Search for a specific minimum direct gap among crystals of space group Pmm2 that contain oxygen

Which of the 10 crystals of space group Pmm2 that contain oxygen has a minimum direct gap within 0.03 eV of 3.06 eV? I calculated the candidates in turn with SCAN, using VASP 6.6.1. The crystal structures had been relaxed with r2SCAN before these calculations.

The mean atomic mass is already known for all candidates:

\begin{tabular}{lr}
\hline
candidate & mean atomic mass (u) \\
\hline
BaSrZr2O6 & 50.3 \\
Sr2HfTiO6 & 49.8 \\
Ta3NbO10 & 56.8 \\
Ba2SrTi3O9 & 43.3 \\
Zr3TiO8 & 37.5 \\
Ti2SnPb3O9 & 65.3 \\
ZrHf2TiO8 & 52.0 \\
Ba3HfTi2O9 & 55.3 \\
ZrTi2Pb3O9 & 63.5 \\
HfTi2Pb3O9 & 69.3 \\
\hline
\end{tabular}

Earlier results for crystals of space group Pmm2 that contain oxygen show that those with a higher mean atomic mass mostly have a smaller minimum direct gap, and this is used to guide the choice of candidates. Starting with HfTi2Pb3O9, the result is 2.62 eV. The value is too low. Moving to a lower mean atomic mass, the next candidate was ZrTi2Pb3O9, with 63.5 u, and it gave 2.66 eV. Since the result is below the target, I chose a crystal with a lower mean atomic mass, namely Ba3HfTi2O9 (55.3 u), which gave 2.89 eV. A linear estimate from the last two results points to a mean atomic mass near 49.2 u. The closest remaining candidate is Sr2HfTiO6, at 49.8 u, which gives 3.07 eV. The search ends with Sr2HfTiO6, whose result of 3.07 eV meets the target.